The task is to find out at which pressure the mean nearest-neighbour distance of CsCrP2Se7 (C2) equals 2.371 Å, within 0.002 Å, using calculations with PBE in GPAW. The available settings are 0, 0.5, 1, 1.5 and 2 GPa, and runs can only be done at these values.

The first run, at 0 GPa, gives 2.397 Å. So far the value is too high. Here some physics helps: pressure usually brings the atoms closer together. Following that, we try 1 GPa and get 2.374 Å. We moved in the right direction, but not far enough yet. The next run is at 1.5 GPa, and it gives 2.366 Å. No setting hits the target of 2.371 Å. It falls between the results for 1 GPa and 1.5 GPa, which sit next to each other, yet both miss by more than the tolerance. The nearest result comes from 1 GPa: 2.374 Å. Drawing a straight line between the two gives an estimate of about 1.19 GPa.